Sought: the biaxial strain in the (001) plane that gives Li2CdSnS4 (Pmn2_1) a density of 3.28 g/cm³ ± 0.01 g/cm³. Method: r2SCAN. Program: the unnamed code. Calculations are available only at 0, +1.2, +2.4 and +3.6 %.

Starting at +1.2 %, the value obtained is 3.34 g/cm³. The result is too high. The next setting, +3.6 %, was taken on the side indicated by the fact that stretching a crystal usually lowers its density. It gave 3.24 g/cm³. The straight line through the previous two results meets the target at roughly +2.6 %, so the next run is at +2.4 %, the closest setting available. It gives 3.29 g/cm³. This satisfies the tolerance for the target value 3.28 g/cm³, and the search ends after three runs.